A target density among crystals of space group Amm2

Which of 11 crystals of space group Amm2 has a density of 11.837 g/cm³, within 0.300 g/cm³? We calculate the density for one candidate at a time with SevenNet-0 in SevenNet. The table gives the known mean atomic mass of each candidate.

```
candidate   mean atomic mass (u)
TaNbWP3                       92
KHf2TiO6                      54
ZrHfRe2Si2                   116
BaSr3HF7                      45
Ti2Nb3C2N3                    44
Y2Zr3Al3                      67
CrWSi2Ge2                     73
Al2GaBSb3N                    64
RbNaTa2O6                     57
TiTa2N3                       75
Zr2HfNbO8                     48
```

In crystals of space group Amm2, a higher mean atomic mass tends to come with a higher density. Earlier results show this, and it steers the next pick.

The first candidate is KHf2TiO6. Its density comes out as 6.436 g/cm³.

That is too low. So we take a crystal with a higher mean atomic mass: TaNbWP3, at 92 u. It gives 9.872 g/cm³.

With a straight line through the last two results, we expect the target near a mean atomic mass of 114 u. We take ZrHfRe2Si2 (116 u) and get 11.990 g/cm³.

The target was 11.837 g/cm³, and this crystal meets it. We stop after three runs.